At which biaxial strain in the (0001) plane does the minimum direct gap of BeCdSeS (P3m1) come to 1.76 eV, within 0.02 eV? This is determined here by calculations with GLLB-SC, carried out in GPAW. The geometries of the crystals come from an earlier relaxation with PBEsol. Only the settings -2.25, -1.5, -0.75 and 0 % were available for the runs.

We start at −0.75 %, where the calculation yields 2.06 eV. The first value lies above the target, but with only one point the direction is unclear. A second run at 0 % gives 2.20 eV. According to a straight line through the previous two runs, the target lies at about −2.36 %. At −2.25 %, the setting closest to this, the calculation gives 1.75 eV. Since this falls within the tolerance, the search is finished.